To identify which of 10 crystals of space group C2/m has a volume per atom of 28.719 Å³, within 0.200 Å³, candidates are calculated singly with PET-OMat-S in UPET. The candidates and their known mean atomic mass are as follows.

```
candidate   mean atomic mass (u)
Na2FeCoF6                  27.47
Co3Ni2Si10                 38.34
Ti3TaMn4                   68.04
CaC2                       21.37
NiIrSi4                    60.54
Sn2TeS                     99.27
Al2O3                      20.39
HfTi2Nb3C6                 52.08
TiO                        31.93
TaFeO4                     50.13
```

The choice of candidates follows a trend seen in earlier results for crystals of space group C2/m, where a higher mean atomic mass mostly goes with a larger volume per atom. For HfTi2Nb3C6, the first candidate, the volume per atom comes out as 11.222 Å³. Since the value falls short of the target, a crystal with a higher mean atomic mass is chosen next. This is Sn2TeS, at 99.27 u, which gives 28.836 Å³. This matches the target within the tolerance, so this crystal is the one sought.